The task is to find, among 15 crystals that contain chlorine, one whose band gap is 1.634 eV to within 0.300 eV. Each candidate is calculated in turn with GLLB-SC in GPAW 26.7.0. The structures used here had already been relaxed with another method, PBE+D3(BJ). We do know one thing in advance: the mean atomic mass of each candidate, listed below.

| candidate | structure | mean atomic mass (u) |
|---|---|---|
| BiSeCl | Pnma | 108 |
| CaClF | P3m1 | 32 |
| CdCl2 | R-3m | 61 |
| TiPbI3Cl3 | P3 | 93 |
| Zr2Hg2P3Cl3 | C2/m | 78 |
| ZrBr2Cl2 | P-1 | 64 |
| KNbCl6 | F-43m | 43 |
| ZrHfI4Cl4 | P2 | 92 |
| MgCdCl4 | P2/c | 46 |
| MgCl2 | CdI2 type | 32 |
| Bi2Te2ICl | P3m1 | 139 |
| Zr2Br5Cl3 | P1 | 69 |
| MgCl2 | Cmcm | 32 |
| MgCdBr2Cl2 | Cm | 61 |
| Mg2CdCl6 | C2/m | 42 |

For crystals that contain chlorine, earlier results give a useful rule: the mean atomic mass and the band gap mostly move in opposite directions, so a higher mean atomic mass points to a smaller band gap. We let this guide the search.

1. The search starts at CdCl2, and the band gap we obtain is 5.863 eV.
2. Since we are above the target, we move to a higher mean atomic mass. The candidate is BiSeCl (108 u), and it gives 2.959 eV.
3. A linear estimate from the last two results points to a mean atomic mass near 129 u. The closest remaining candidate is Bi2Te2ICl (139 u), which gives 1.817 eV.

That is within the tolerance, so this crystal is the one we wanted.